Sought here is the pressure that gives Zn6AgAu (R-3m) a lattice parameter a of 4.356 Å within 0.006 Å. The values come from PBE in VASP. Runs are possible only at 0, 2.5, 5 and 7.5 GPa.

With 0 GPa as the starting point, the value is 4.446 Å. It is known that pressure usually shortens the lattice parameters. With the current value too high, that points to 5 GPa, and the run there gives 4.374 Å. Still short of the target, so the search continues to 7.5 GPa: 4.344 Å. Neither 5 GPa nor 7.5 GPa hits the target of 4.356 Å within the tolerance, although the two neighbouring settings bracket it. With 4.344 Å, 7.5 GPa comes closest. On a straight line between their results, the target falls at about 6.5 GPa.

All runs described above are listed below in the order in which they were made.

| pressure (GPa) | a (Å) |
|---|---|
| 0 | 4.446 |
| 5 | 4.374 |
| 7.5 | 4.344 |